# Finding the strain along [0001] under uniaxial stress at which SnTeS (P3m1) attains a chosen density

This section concerns the strain along [0001] under uniaxial stress needed for the density of SnTeS (P3m1) to reach 5.555 g/cm³, within a tolerance of 0.006 g/cm³. I ran r2SCAN+D3(BJ) calculations in VASP 6.6.1 at successive settings. Calculations can be carried out only at the following settings: 0, +1, +2 and +3 %.

The first run, at +1 %, gave 5.600 g/cm³. It is known that stretching a crystal usually lowers its density. As my value so far was too high, I moved to +3 %, where the calculation gave 5.513 g/cm³.

A straight line through the last two runs reaches the target at about +2.0 %. The nearest available setting is +2 %, which gave 5.557 g/cm³. This lies within the tolerance around the target of 5.555 g/cm³, so I ended the search after three runs.